Among 14 crystals that contain silicon, the task is to identify a crystal whose minimum direct gap equals 1.83 eV within 0.10 eV. Each candidate in turn is calculated with rVV10 in Quantum ESPRESSO 7.5.

For each candidate, the volume per atom is already known from earlier calculations. These values are listed below.

```
candidate     structure  volume per atom (Å³)
SnSiO4             Cmmm                 10.32
SiC              P6_3mc                 10.66
MgSiAs2           I-42d                 24.44
SiSe2         CdI2 type                 22.30
LiAlSi     half-Heusler                 17.65
ZrPtSi     half-Heusler                 19.58
HfPtSi     half-Heusler                 19.40
YSiTe3            P-31m                 33.63
SiGe                R3m                 22.07
LiInSi     half-Heusler                 20.92
LiGaSi     half-Heusler                 17.41
SiPbP2              R3m                 26.70
TiSi2O6            C222                 15.99
BaAlSiH            P3m1                 21.50
```

For crystals that contain silicon, it is known from earlier results that the volume per atom and the minimum direct gap mostly move in opposite directions: those with a larger volume per atom tend to have a smaller minimum direct gap. This served as a guide in choosing.

The search begins with SiPbP2, for which the calculation gives 0.64 eV. This is too low, so a crystal with a smaller volume per atom is tried next: ZrPtSi, whose volume per atom is 19.58 Å³. It gives 1.86 eV. This crystal therefore meets the target of 1.83 eV, and no further candidates need to be examined.